Out of 12 films with (110) faces, I wanted one whose electron affinity came to 3.636 eV within 0.040 eV. I ran HSE06 calculations in VASP, one candidate after another. Before these runs, the structures had already been relaxed with PBEsol.

Earlier calculations had given the band gap for every candidate, listed below.

```
candidate       crystal structure                     film  band gap (eV)
InAlN2(110)                 I-42d                   10.0 Å          2.144
Cu2Ag3Cl5(110)                  –  10 Å, Cu at the surface          2.164
CuBS2(110)                  I-42d                    7.0 Å          2.563
MoSnO4(110)                I4_1md                    4.7 Å          3.777
HgS(110)              zinc blende                    6.2 Å          1.762
Zn2SeS(110)                     –    8 Å, S at the surface          3.074
BeTe(110)             zinc blende                   11.9 Å          2.381
Al2AsP(110)                     –    8 Å, P at the surface          1.923
Pb4TeSe2S(110)               P4mm                    9.2 Å          0.991
CdSnAs2(110)                I-42d                    4.3 Å          1.677
YAl2N3(110)                Cmc2_1                   15.0 Å          3.010
AlSb(110)             zinc blende                   19.6 Å          1.239
```

Among films with (110) faces, earlier results showed band gap and electron affinity mostly moving in opposite directions: a larger band gap usually meant a smaller electron affinity. This guided the choice. The search began with YAl2N3(110), for which I got 1.449 eV. That was too low, so I took a crystal with a smaller band gap next: Pb4TeSe2S(110), with a band gap of 0.991 eV. It gave 3.607 eV. That was within the tolerance of the target, so this crystal was the one I was looking for.